### Screening of crystals that contain bismuth with respect to minimum direct gap

For a set of 12 crystals that contain bismuth, a candidate with a minimum direct gap of 3.885 eV, within 0.090 eV, was sought. The calculations were performed with GPAW and HSE06@PBE, one candidate at a time. Prior to these calculations, all structures were relaxed at the PBEsol level. The mean atomic mass of each candidate, which is already known, is listed in the following table.

```
candidate   structure  mean atomic mass (u)
BaBiBrO2         I4mm                    92
NbBiO4          P-4m2                    61
AgBiTeSe          R3m                   131
TaSi2BiO8       I-4m2                    48
Bi2Sb2Te5S         Cm                   133
Al2GaBiO6          Pm                    43
AlBiO3           P4mm                    57
AgBi2S3Cl      P2_1/m                    94
BiSI             Pnma                   123
NbBiO4           Cmmm                    61
Ag6BiPS6           R3                    77
Bi2SO2         I4/mmm                    96
```

The choice of the next candidate was based on earlier results for crystals that contain bismuth, according to which a higher mean atomic mass is mostly accompanied by a smaller minimum direct gap. Initially, Ag6BiPS6 was calculated, and its minimum direct gap was found to be 2.388 eV. The result lay below the target. Accordingly, a candidate with a lower mean atomic mass was selected, namely Al2GaBiO6 (43 u), which gave 3.929 eV. Since this result lies within the tolerance, the search was concluded with this crystal.